# Tuning In2AsP (R3m) to a target mean nearest-neighbour distance by way of the biaxial strain in the (0001) plane

For In2AsP (R3m), the biaxial strain in the (0001) plane is varied until the mean nearest-neighbour distance is 2.5480 Å within 0.0020 Å. Each run is a PET-OMAD-S calculation in UPET 0.3.1. Runs are possible only at -2.4, -1.2, 0, +1.2 and +2.4 %.

First run at 0 % gives 2.5694 Å. Current result too high, and stretching a crystal usually moves its atoms apart, so the search moves to -2.4 %. Result: 2.5478 Å.

Target reached within the tolerance after two runs, so no further runs are needed. By interpolation between the runs, the setting for exactly 2.5480 Å is about -2.38 %.